Matching a target density of states near the Fermi level within films with (10-10) faces that contain carbon

The search covers 15 films with (10-10) faces that contain carbon. The goal is a density of states near the Fermi level of 0.419 states/eV per atom within 0.020 states/eV per atom, calculated for each candidate in turn with PBE in GPAW 26.7.0.

We start from known values. The next table gives the mean nearest-neighbour distance of each candidate from earlier work.

| candidate | crystal structure | film | mean nearest-neighbour distance (Å) |
|---|---|---|---|
| TaSiC2(10-10) | P6_3mc | 11.1 Å | 1.931 |
| Nb4W2C3(10-10) | – | 8 Å, W at the surface | 2.131 |
| TaNb2C3(10-10) | P-3m1 | 5.5 Å | 2.053 |
| ZrHf2C3(10-10) | P-3m1 | 11.4 Å | 2.226 |
| HfTa2C3(10-10) | P-3m1 | 5.5 Å | 2.048 |
| Nb2C(10-10) | CdI2 type | 5.4 Å | 2.127 |
| V2AlC(10-10) | P6_3/mmc | 10.1 Å | 2.173 |
| TaVC2(10-10) | R-3m | 5.3 Å | 1.975 |
| Ta4W2C3(10-10) | – | 8 Å, W at the surface | 2.132 |
| TiTa2C3(10-10) | P-3m1 | 8.2 Å | 2.068 |
| Ta4V2C3(10-10) | – | 8 Å, V at the surface | 2.117 |
| Mo4PC3(10-10) | – | 10 Å, P at the surface | 2.176 |
| WSiC2(10-10) | P6_3mc | 8.1 Å | 1.897 |
| Ta2C(10-10) | CdI2 type | 10.8 Å | 2.162 |
| TiMoC2(10-10) | R-3m | 3.5 Å | 2.043 |

For films with (10-10) faces that contain carbon, previous calculations show that mean nearest-neighbour distance and density of states near the Fermi level mostly rise together. A larger mean nearest-neighbour distance thus points to a higher density of states near the Fermi level, and we choose accordingly.

The first candidate is TaNb2C3(10-10), and its density of states near the Fermi level comes out as 0.364 states/eV per atom. Since the value falls short of the target, TiTa2C3(10-10) comes next, with a larger mean nearest-neighbour distance of 2.068 Å. It gives 0.384 states/eV per atom. Too low, so you choose Ta4V2C3(10-10), whose mean nearest-neighbour distance is larger at 2.117 Å. The calculation gives 0.688 states/eV per atom. The search ends here without a match. The results so far and the rule that guides the search place the mean nearest-neighbour distance of the wanted crystal between 2.068 Å and 2.117 Å, but none of the untried candidates lies in that range. The closest result is that of TiTa2C3(10-10), at 0.384 states/eV per atom.